# Finding the share of Zn replaced by Cd that gives MgZnSeS (R3m) a set mean nearest-neighbour distance

GPAW 26.7.0 calculations with PBE guide the search. The target is a mean nearest-neighbour distance of 2.4628 Å for MgZnSeS (R3m), within 0.0030 Å. We vary the share of Zn replaced by Cd. We can run the calculation only at 0, 33.3, 66.7 and 100 %.

Run one uses 0 % and yields 2.4503 Å.

With the first run placed at the extreme end of the range and its result too low, the search could only move in one direction. 33.3 % was therefore tried next, giving 2.4631 Å. Target met: 33.3 % yields 2.4631 Å. This takes two runs.